Among 16 crystals of four elements, one is sought whose density equals 9.07 g/cm³, to within 0.30 g/cm³. Candidates are calculated one after another with MACE-MPA-0, using MACE.

The following table lists the candidates together with their mean atomic mass, which is already known.

```
candidate    structure  mean atomic mass (u)
Ta4Fe4Bi3Sb      P-43m                 141.3
AlGaAg2S4          I-4                  55.1
FeNi4Cu2Pt        P4mm                  76.6
SiGeSn2O8           Pm                  38.8
CoNi3PtGe         P3m1                  83.8
MnFeCo3Pd3        P4mm                  75.9
VMnAsP            P3m1                  52.9
HfW2CN2         I4/mmm                  97.7
Al4CoPtIr2        Cmmm                  93.3
Cu2SiGeO6           R3                  32.4
Ba2SrNb3O9       P-3m1                  52.3
NaLa3Au2O6        C2/m                  77.5
AlGaIn2Sb4          Cm                 101.7
ZnFe6HgC2        Fm-3m                  62.5
TaNbCo5Ru         Pmm2                  83.7
BaSrBi5Sb       P4/mmm                 174.0
```

Among crystals of four elements, previous calculations indicate that a higher mean atomic mass generally accompanies a higher density. The search is directed accordingly.

The initial candidate, FeNi4Cu2Pt, gives a value of 10.58 g/cm³.

Because this value is above the target, the next calculation concerns ZnFe6HgC2, whose mean atomic mass is lower, at 62.5 u. It returns 9.18 g/cm³.

This crystal is therefore the one sought, and the search concludes.